The mean nearest-neighbour distance of WB (I4_1/amd) is to reach 2.079 Å, within 0.002 Å, by a suitable choice of strain along [110] under uniaxial stress. Calculations with SevenNet-0 in SevenNet find it. Runs are possible only at -3, -2, -1 and 0 %.

At 0 %, the first run gives 2.110 Å.

With the value too high and given that stretching a crystal usually moves its atoms apart, the search moves to −1 %. Result: 2.098 Å.

Drawing a straight line through the last two points puts the target near −2.6 %. We run the nearest setting, −3 %, and get 2.074 Å.

The target lies between the results at −3 % and −1 %, so −2 %, between the two, comes next. It gives 2.086 Å.

Neither −3 % nor −2 % is within the tolerance, although 2.079 Å lies between their results. Of the two, −3 % is closer, with 2.074 Å. Straight-line interpolation puts the target at about −2.6 %.